Here is the search for a density of 3.69 g/cm³, within 0.20 g/cm³, among 14 crystals of space group Immm that contain oxygen. The density was calculated for one candidate at a time, with r2SCAN in the unnamed code.

The mean atomic mass of every candidate is already known and is listed below.

```
candidate  mean atomic mass (u)
Zr2GeO6                   39.01
Mg2NiO3                   25.88
GeSn3O8                   46.40
BaSrCo6O8                 44.16
HfSi3O8                   32.56
Li2PtO2                   48.19
BaSrFe6O8                 43.00
SrCa2O3                   35.96
HfGe3O8                   43.70
HfSn3O8                   55.22
Li2CuO2                   21.88
Mg4ZnO5                   24.26
IrRu3O8                   51.95
TaNbP2O8                  38.65
```

Within crystals of space group Immm that contain oxygen, earlier results point to a higher density for those with a higher mean atomic mass in most cases, so I used that as a guide.

First up was IrRu3O8, at 8.26 g/cm³.

With the result too high, I turned to Li2CuO2, which has a lower mean atomic mass (21.88 u), and obtained 3.75 g/cm³.

This crystal fits the target, so no further candidates needed checking.